# Bi6Te5Se (P3m1): the share of Bi replaced by Sb that gives a chosen volume per atom

For Bi6Te5Se (P3m1), the share of Bi replaced by Sb is sought at which the volume per atom equals 30.706 Å³ to within 0.100 Å³. The runs use PBE+D4 in VASP. Calculations can be done at 0, 16.7, 66.7, 83.3 and 100 % and at no other setting.

A first calculation at 16.7 % yields 32.399 Å³. Too high as it stands, the result leaves the direction open, so a second run is made at 83.3 %, giving 30.688 Å³.

This agrees with 30.706 Å³ to within the tolerance, and the search is complete. Interpolation between the runs places an exact value of 30.706 Å³ at about 82.6 %.